A crystal with a set transverse speed of sound, sought among crystals of space group R-3c

Using SevenNet-l3i5 in SevenNet, we calculate the transverse speed of sound of one candidate after another from 14 crystals of space group R-3c until one comes within 0.080 km/s of 1.566 km/s.

The mean atomic mass is already known for every candidate and is listed in the table below.

| candidate | mean atomic mass (u) |
|---|---|
| Sr3LiNbO6 | 42 |
| Zr3C2 | 60 |
| Al2O3 | 20 |
| Sr4ZrO6 | 49 |
| Co2O3 | 33 |
| CuAu2Sn3 | 136 |
| In2O3 | 56 |
| Ni2CuSn3 | 90 |
| Sr3LiTaO6 | 50 |
| Zr3O2 | 61 |
| Ga2O3 | 37 |
| Sr3LiSbO6 | 44 |
| NbCuO3 | 41 |
| AlInO3 | 38 |

Among crystals of space group R-3c, a higher mean atomic mass has mostly gone together with a lower transverse speed of sound in earlier results, and this is used to choose among the candidates.

First, Ga2O3 is calculated, giving 3.658 km/s. That is too high, so the next candidate is a crystal with a higher mean atomic mass: Ni2CuSn3, whose mean atomic mass is 90 u. It gives 1.544 km/s. This crystal is therefore the one we were looking for, and no further candidates need checking.